Finding a crystal among crystals of three elements that has the wanted heat capacity at 300 K

We looked for a crystal with a heat capacity at 300 K of 18.10 J/(K·mol of atoms), give or take 0.30 J/(K·mol of atoms), among 12 crystals of three elements. Candidates were calculated one by one with PET-OMAD-S in UPET 0.3.1. From earlier calculations, the candidates have the following values of volume per atom:

```
candidate,structure,volume per atom (Å³)
KRh2P2,I4/mmm,19.413
ZnHg2Te3,I-4m2,32.291
ZrNiSi,Pnma,14.589
Ba3SrTe4,Pm-3m,40.548
Ta2NbN3,P-6m2,10.649
ZrGeO4,I4_1/a,10.388
CsK3Br4,Pm-3m,38.825
KSnBi,P6_3mc,37.623
MgZnTe2,R3m,30.597
Be4Te3S,P-43m,19.968
TiZnIr2,P4/mmm,13.894
Ti2CN,P4/mmm,9.549
```

In earlier results for crystals of three elements, the ones with a larger volume per atom have mostly had a higher heat capacity at 300 K too. We use this to pick the next candidate.

First up is Ba3SrTe4. Its heat capacity at 300 K comes out at 25.29 J/(K·mol of atoms). That is too high, so next comes a crystal with a smaller volume per atom: Ta2NbN3, at 10.649 Å³. It gives 19.20 J/(K·mol of atoms). Too high. We move to a smaller volume per atom and try Ti2CN (9.549 Å³), which gives 17.63 J/(K·mol of atoms). The result is below the target, so the next candidate should have a larger volume per atom. ZrGeO4, with 10.388 Å³, comes out at 18.25 J/(K·mol of atoms). This crystal is the one we were after, and the search ends.